Goal: find the biaxial strain in the (001) plane at which Ta2W2Mo (I4mm) has a volume per atom of 17.09 Å³, within 0.03 Å³. We use EAM calculations in LAMMPS. Values are available at 0, +1, +2 and +3 %. Other settings have no entries.

The search begins at 0 %, with a result of 16.57 Å³.

The last value was too low. It is known that stretching a crystal usually gives it more volume. The next run therefore uses +2 %, and the result is 16.93 Å³.

A linear estimate from the last two runs gives about +2.9 %. We run at the nearest setting, +3 %, and get 17.10 Å³.

This matches the target of 17.09 Å³ within the tolerance. The search stops after three runs.